### Biaxial strain in the (0001) plane required for a target maximum zone-centre phonon frequency without LO shift in TiZnO3 (R-3)

The question here is at which biaxial strain in the (0001) plane the maximum zone-centre phonon frequency without LO shift of TiZnO3 (R-3) reaches 670 cm⁻¹, within 2 cm⁻¹. Calculations with SG4 in VASP 6.6.1 are used to answer it. Runs are possible at -1.2, 0, +1.2 and +2.4 % and at no other setting.

We start at 0 %, which gives 686 cm⁻¹.

The value is above the target. With only one run it is not yet clear which direction lowers it, so the next run is at −1.2 %, which gives 703 cm⁻¹.

A straight line through the last two runs reaches the target at about +1.1 %. The nearest available setting is +1.2 %, which gives 669 cm⁻¹.

The run at +1.2 %, with 669 cm⁻¹, meets the target of 670 cm⁻¹. This took three runs in total.